The question is which share of Zr replaced by Hf brings the distance to the site's neighbours of ZrAlCu (Imma) to 3.0323 Å, within 0.0003 Å. Calculations with PBEsol in VASP answer it. The available settings are 0, 8.33, 12.5 and 25 %. No others can be run.

At 12.5 %, the first result is 3.0314 Å. The value is too low, and one run gives no direction. So the next run is at 8.33 %. It gives 3.0322 Å. This meets the target of 3.0323 Å within the tolerance. The search stops after two runs.